The aim is to find the biaxial strain in the (001) plane at which Pd4Se (P-42_1c) has a strain normal to the plane of 1.603 % (tolerance 0.100 %). Calculations were run with PBEsol in CP2K 2026.2. The available settings are limited to -1, -0.5, +0.5 and +1 %.

The search begins at +1 %, which yields -1.372 %. It is known that a crystal that is stretched in a plane usually gets thinner across it. As the value at this point was too low, +0.5 % was chosen next and returned -0.693 %.

From a linear estimate the target should lie at roughly -1.19 %. The run is made at -1 %, the closest available setting, and returns 1.584 %. The value is accepted, being within the tolerance, and the search ends.